The aim was to find the biaxial strain in the (100) plane for which MnRuP2 (P2_1/m) has a density of states near the Fermi level of 0.402 states/eV per atom, to a tolerance of 0.010 states/eV per atom. Calculations were carried out with rev-vdW-DF2 in VASP 6.6.1. Runs are available at -4.5, -3, -1.5 and 0 % and at no other settings.

At 0 %, the initial run gave a value of 0.590 states/eV per atom. An extreme setting was used for the first run, and its value exceeded the target. The remaining candidates therefore all lay to one side of it. Moving to -3 % gave 0.409 states/eV per atom. With this value inside the tolerance, the search was concluded.